## Finding the biaxial strain in the (001) plane at which TaNbV2N4 (Pmm2) reaches a target volume per atom

For TaNbV2N4 (Pmm2), we searched for the biaxial strain in the (001) plane yielding a volume per atom of 10.309 Å³ within 0.020 Å³, with each run calculated at the PBE level in CP2K. Runs can be carried out only at 0, +1, +2 and +3 %, with no intermediate settings.

The search starts at 0 % with a result of 9.874 Å³. It is known that stretching a crystal usually gives it more volume. As the value reached so far is too low, the search moves to the side this points to, where +1 % gives 10.018 Å³. The linear estimate based on the last two runs is about +3.0 %, and the closest setting that can be used, +3 %, gives 10.316 Å³. Since this is within the tolerance, the search is complete after three runs.